The question is which thickness of a film with (11-20) faces brings the band gap of HgCdTe2 (P3m1) to 1.39 eV within 0.05 eV. I calculate this with PBEsol in Quantum ESPRESSO. I can give results for 4.6, 6.9, 9.2 and 11.5 Å only, since these are the settings at which runs are possible.

I start at 9.2 Å, which gives 1.14 eV. That is too low, and from one run I cannot tell which way to go, so I make a second run at 6.9 Å. It gives 1.40 eV. With 1.40 eV at 6.9 Å, the search ends after two runs.